**Finding the share of Ge replaced by Al that gives TiSiGe (Fdd2) a set lattice parameter b**

Which share of Ge replaced by Al gives TiSiGe (Fdd2) a lattice parameter b of 8.6392 Å, within 0.0100 Å? Each run is an r2SCAN calculation in GPAW. The available settings are 0, 25, 50, 75 and 100 %, and no runs can be made at other values.

Run 1 at 25 % yields 8.7013 Å. Too high. One run does not show which way to go, so a second run is made at 0 %: 8.6370 Å. That lies close enough to the target of 8.6392 Å, and the search stops here after two runs.